Using VASP 6.6.1 and PBEsol, a series of runs was performed on Si3Ge4Pb (P3m1) to locate the biaxial strain in the (0001) plane at which its volume per atom equals 22.5 Å³ within 0.1 Å³. Results can be obtained at -4.5, -3, -1.5 and 0 %, but not at intermediate or further settings.

Starting at -1.5 %, the calculation returns 22.9 Å³. The result up to this point is too high. Given that stretching a crystal usually gives it more volume, the setting -4.5 % is taken next, and it gives 22.1 Å³. From a linear estimate based on the last two runs, about -3.0 % is expected to give the target. The calculation is therefore run at -3 % and returns 22.5 Å³. The result is within the tolerance, so no further runs are needed. The search required three runs in total.